### ScTeCl (single layer): reaching a target minimum direct gap by varying the strain along a shortest lattice vector under uniaxial stress

Which strain along a shortest lattice vector under uniaxial stress gives ScTeCl (single layer) a minimum direct gap of 2.46 eV? A result within 0.01 eV counts as a hit. Runs are made with r2SCAN in VASP. The calculations can be done only at -2, -1, 0, +1 and +2 %.

The first run is at +2 %. It gives 2.37 eV. The first run was made at an extreme setting. Its result was too low. That leaves only the settings on one side. The next choice is 0 %, which gives 2.42 eV. A linear estimate from the last two runs points to about -1.6 %. We take the nearest setting, -2 %. The result is 2.46 eV. The value lies within the tolerance. We stop after three runs.